On the biaxial strain in the (010) plane required for a given volume per atom of Si6GeSnO16 (C2)

At what biaxial strain in the (010) plane does the volume per atom of Si6GeSnO16 (C2) reach 15.65 Å³, to within 0.06 Å³? This question is addressed here by calculations with PET-OMat-S in UPET 0.3.1. The set of settings at which calculations were possible is limited to -2, -1, 0, +1 and +2 %.

Calculated at +1 %, the value is 16.26 Å³. At this stage the result is too high. It is known that stretching a crystal usually gives it more volume, and the search therefore moves to -1 %. This setting gives 15.67 Å³. With this result inside the tolerance, the search is complete after two runs.